## Progress on screening crystals that contain sodium by effective hole mass

This search goes through 8 crystals that contain sodium looking for an effective hole mass of 0.78 mₑ, within 0.07 mₑ. We run r2SCAN+rVV10 in VASP on one candidate at a time. Earlier calculations already give the band gap of each candidate, listed below.

```json
[
  {"candidate": "NaCNO (R3m)", "band gap (eV)": 4.935},
  {"candidate": "Na2NbSbO6 (R-3)", "band gap (eV)": 3.201},
  {"candidate": "Na2Se2S (Cmc2_1)", "band gap (eV)": 0.992},
  {"candidate": "Na2Cu2TeSe (P4mm)", "band gap (eV)": 0.755},
  {"candidate": "NaLiTa2O6 (Amm2)", "band gap (eV)": 3.040},
  {"candidate": "NaTlO2 (R-3m)", "band gap (eV)": 1.040},
  {"candidate": "NaReO4 (I4_1/amd)", "band gap (eV)": 4.193},
  {"candidate": "NaYSn2O6 (P4/mmm)", "band gap (eV)": 2.503}
]
```

Previous calculations on crystals that contain sodium show a pattern: where the band gap is larger, the effective hole mass is mostly larger as well. This steers our choice. The search opens with NaYSn2O6. Its effective hole mass is 1.62 mₑ. The result is above the target, so the next pick has a smaller band gap. That is Na2Se2S, with 0.992 eV, and it gives 1.26 mₑ. The value is too high, so we went for Na2Cu2TeSe, which has a smaller band gap of 0.755 eV. It gives 0.32 mₑ. We are stopping the search at this point. Based on what we have computed and on the rule we followed, the wanted band gap lies somewhere between 0.755 eV and 0.992 eV. None of the candidates still untried sits in that interval. For the record, Na2Cu2TeSe's value of 0.32 mₑ was the closest we got.